Searching over biaxial strain in the (001) plane for a target volume per atom in InFeCo2 (Heusler)

Here we search for one setting. What biaxial strain in the (001) plane brings the volume per atom of InFeCo2 (Heusler) to 12.775 Å³? We accept any result within 0.020 Å³. The runs use Quantum ESPRESSO with PBEsol. Runs are possible at -1.5, 0, +1.5 and +3 %, and at no other setting.

First try: +1.5 %. This gives 12.906 Å³. Physics tells us that stretching a crystal usually gives it more volume. The value is too high, so we step to −1.5 %. The result is 12.660 Å³. Draw a straight line through the last two runs. It reaches the target at about −0.1 %. The nearest available setting is 0 %. It gives 12.769 Å³. This is within the tolerance, and the search ends. In total we made three runs.

All runs are collected in the following table. They appear in the order in which they were done.

| strain (%) | volume per atom (Å³) |
|---|---|
| 1.5 | 12.906 |
| −1.5 | 12.660 |
| 0 | 12.769 |